Matching a required shear modulus within crystals that contain arsenic

Among 10 crystals that contain arsenic, one with a shear modulus of 27 GPa (tolerance 1 GPa) is sought. The shear modulus is calculated candidate by candidate using PET-OMAD-S+D3(BJ) in UPET.

The mean nearest-neighbour distance of each candidate, known from earlier calculations, is listed below.

| candidate | mean nearest-neighbour distance (Å) |
|---|---|
| InAs (zinc blende) | 2.6107 |
| Al4B4SbAsP6 (Imm2) | 2.1096 |
| Ga4SbAs2P (P-42m) | 2.4123 |
| Ir2SbAsS2 (P2_1) | 2.3750 |
| Al2SbAs (F-43m) | 2.5024 |
| AlGaIn4As6 (P3m1) | 2.5204 |
| Li2BiAsO6 (R3) | 1.9240 |
| As2Te2Se (R-3m) | 2.7757 |
| In7Sb2As5 (R3m) | 2.6399 |
| GaAlAs2 (P-4m2) | 2.4310 |

The choice is guided by earlier results for crystals that contain arsenic: in these, the shear modulus is mostly lower where the mean nearest-neighbour distance is larger.

Starting with Ga4SbAs2P, the result is 37 GPa.

The result exceeds the target, so a crystal with a larger mean nearest-neighbour distance is needed. AlGaIn4As6, with 2.5204 Å, gives 27 GPa.

This is the crystal that matches 27 GPa, so the search finishes here.